Target mean nearest-neighbour distance of SrPtTeO6 (P312): scan over biaxial strain in the (0001) plane

The task was to find the biaxial strain in the (0001) plane at which the mean nearest-neighbour distance of SrPtTeO6 (P312) reached 2.037 Å, within 0.001 Å. This was answered with calculations using MACE-MPA-0 in MACE 0.3.16. Calculations were possible only at -4.5, -3, -1.5 and 0 %, so the search was restricted to these settings.

At 0 %, the first calculation gave 2.047 Å.

So far the value had been too high. It is established that stretching a crystal usually moves its atoms apart, so -1.5 % was chosen for the next run, and it gave 2.037 Å.

That result was close enough to 2.037 Å, so the search stopped after two runs.